### A hunt through crystals with the zinc-blende structure for a given Fermi velocity

This search runs through 13 crystals with the zinc-blende structure, one PBE calculation in Quantum ESPRESSO at a time, until a Fermi velocity of 5.7 ×10⁵ m/s, within 0.2 ×10⁵ m/s, turns up. The mean atomic mass of every candidate is already known, as the table below lists.

\begin{tabular}{lr}
\hline
candidate & mean atomic mass (u) \\
\hline
CuSe & 71.3 \\
TiS & 40.0 \\
TiAs & 61.4 \\
CaSi & 34.1 \\
FeN & 34.9 \\
NiN & 36.4 \\
TlSe & 141.7 \\
HfN & 96.2 \\
PdSb & 114.1 \\
AgSe & 93.4 \\
AsTe & 101.3 \\
WN & 98.9 \\
WC & 97.9 \\
\hline
\end{tabular}

The search draws on a trend in earlier results for crystals with the zinc-blende structure. Those with a higher mean atomic mass mostly show a higher Fermi velocity. We begin with HfN, which gives 7.3 ×10⁵ m/s. That is too high, so we pick a crystal with a lower mean atomic mass: TiAs, with 61.4 u. It gives 2.7 ×10⁵ m/s. Drawing a straight line through the latest two points, we expect the target at a mean atomic mass of about 84.1 u. AgSe, with 93.4 u, is the nearest choice and returns 4.8 ×10⁵ m/s. Here the trail runs out. To reach 5.7 ×10⁵ m/s, the crystal should have a mean atomic mass between 93.4 u and 96.2 u, judging by the results so far and the rule that steers the search. None of the remaining candidates lies in that range. The nearest result comes from AgSe, which reaches 4.8 ×10⁵ m/s.